At which strain along [0001] under uniaxial stress does the volume per atom of Ba3MgNb2O9 (P-3m1) reach 13.332 Å³, within 0.010 Å³? Calculations with PBEsol in GPAW 26.7.0 are used to answer this question. Calculations are available only at the following settings: -3.6, -2.4, -1.2 and 0 %.

An initial run is made at 0 %, and it gives 13.516 Å³.

It is well established that stretching a crystal usually gives it more volume. As the current result was too high, the setting -1.2 % was the sensible next choice, and it returned 13.426 Å³.

Drawing a straight line through the last two points places the target near -2.5 %. The run is made at -2.4 %, the nearest possible setting, and returns 13.337 Å³.

With this result inside the tolerance, the search is complete after three runs.